**Search for a target longitudinal speed of sound among crystals that contain scandium**

Which of 11 crystals that contain scandium has a longitudinal speed of sound of 7.6 km/s, within 0.1 km/s? To answer this, the longitudinal speed of sound is computed with MACE-MPA-0, using MACE 0.3.16, for one candidate at a time. Earlier calculations give the volume per atom of each candidate, as listed in the following table.

```
candidate         structure  volume per atom (Å³)
YSc2AlN4               P2/m                 11.64
La2Sc8AlInN12          C2/m                 12.56
ScNiP          half-Heusler                 15.02
Sc4Ga2Ge3O15             Cc                 12.54
Sc2CoPb              P4/mmm                 19.78
Sc3Al3Ga5BN12          P31m                 11.49
Sc3AlGaInN6              Cm                 10.94
Sc4AlN5                I4/m                 10.90
ScCrO3                  R32                 11.14
Sc2AlSi2               Immm                 17.54
LuScAl2O6            P4/mmm                  9.70
```

Earlier results for crystals that contain scandium show that those with a larger volume per atom mostly have a lower longitudinal speed of sound. This guides the choice of candidates.

The search begins with ScCrO3, and the calculation gives 8.5 km/s. The result lies above the target, so the search turns to La2Sc8AlInN12, whose volume per atom of 12.56 Å³ is larger. Its calculated value is 7.6 km/s. This is close enough to the target of 7.6 km/s, and the search among the crystals ends here.